The aim is to identify which of 13 crystals of the NiAs type has a Fermi velocity of 8.153 ×10⁵ m/s within 0.200 ×10⁵ m/s. Candidates are calculated one after another with PBE in GPAW 26.7.0.

Values of volume per atom from earlier calculations are given for each candidate in the following table.

| candidate | volume per atom (Å³) |
|---|---|
| MnP | 13.0 |
| HfSi | 20.2 |
| PdGe | 17.3 |
| TaC | 11.8 |
| InSb | 29.1 |
| MoAs | 16.4 |
| FeGe | 13.7 |
| MoC | 10.5 |
| GaSe | 21.4 |
| CrSb | 20.4 |
| VP | 13.5 |
| AlAs | 18.6 |
| FeSb | 17.6 |

For crystals of the NiAs type, it is known from earlier results that a larger volume per atom is mostly accompanied by a higher Fermi velocity. This trend is used to select the next candidate.

The first candidate is VP, for which a Fermi velocity of 2.326 ×10⁵ m/s is obtained. A larger volume per atom is sought in the next candidate because the last result lies below the target. This leads to InSb, with 29.1 Å³, which gives 8.562 ×10⁵ m/s. The last result exceeds the target. A candidate with a smaller volume per atom is therefore calculated: GaSe (21.4 Å³), which yields 8.001 ×10⁵ m/s. The target is thereby met within the tolerance, and this crystal is taken as the one looked for.